### Finding the pressure that gives KCuH2O2 (C2) the wanted effective electron mass

Using r2SCAN in the unnamed plane-wave code, we look for the pressure at which the effective electron mass of KCuH2O2 (C2) equals 0.821 mₑ to within 0.010 mₑ. Before the calculations, all structures were relaxed with a different method, PBEsol. Keep in mind that calculations are available only at 0, 2.5, 5 and 10 GPa, so the answer has to be one of these settings.

The first run, at 0 GPa, gives 0.862 mₑ.
Result of the first run, at an extreme setting: too high. Settings on one side are therefore excluded, and 2.5 GPa is run next. It gives 0.797 mₑ.
We have run out of settings. The results for 0 GPa and 2.5 GPa, two neighbours in the list, bracket the target of 0.821 mₑ, but each misses it by more than the tolerance allows. The nearer one is 2.5 GPa with 0.797 mₑ. Linear interpolation between the two suggests a value of about 1.6 GPa would hit the target.